Which of 10 crystals that contain tantalum has a heat capacity at 300 K of 19.01 J/(K·mol of atoms) within 0.20 J/(K·mol of atoms)? Heat capacity at 300 K is calculated one candidate at a time with PET-OMAD-S in UPET.

Already known mean atomic mass per candidate:

| candidate | mean atomic mass (u) |
|---|---|
| TaB2 (P6/mmm) | 68 |
| TaRuN (P4/nmm) | 99 |
| TiTaNbC3 (I4mm) | 60 |
| TiTaAl2 (Pmmm) | 71 |
| ZrTa3C4 (Pm-3m) | 85 |
| TaW7 (Im-3m) | 183 |
| TaNb3C4 (Pm-3m) | 63 |
| LiTaO3 (P6_322) | 47 |
| TaGa3 (I4/mmm) | 98 |
| TaP2 (C2/m) | 81 |

For crystals that contain tantalum, earlier results link a higher mean atomic mass mostly to a higher heat capacity at 300 K. The choice of candidates follows this.

For TaP2, the first candidate, heat capacity at 300 K is 21.79 J/(K·mol of atoms). Above the target, so a lower mean atomic mass is tried next. LiTaO3, at 47 u, gives 18.84 J/(K·mol of atoms). Close enough to 19.01 J/(K·mol of atoms), so this is the crystal sought.